The pressure that gives ZnHgS2 (P6_3mc) a chosen mean nearest-neighbour distance

Runs with Stillinger-Weber in LAMMPS search for the pressure that brings the mean nearest-neighbour distance of ZnHgS2 (P6_3mc) to 2.3650 Å, within 0.0020 Å. Runs are possible only at 0, 1.5, 3 and 4.5 GPa.

Starting at 0 GPa yields 2.3874 Å. Current value: too high. It is known that pressure usually brings the atoms closer together. Accordingly, 3 GPa comes next and gives 2.3657 Å. That is within the tolerance of the target, so the search ends.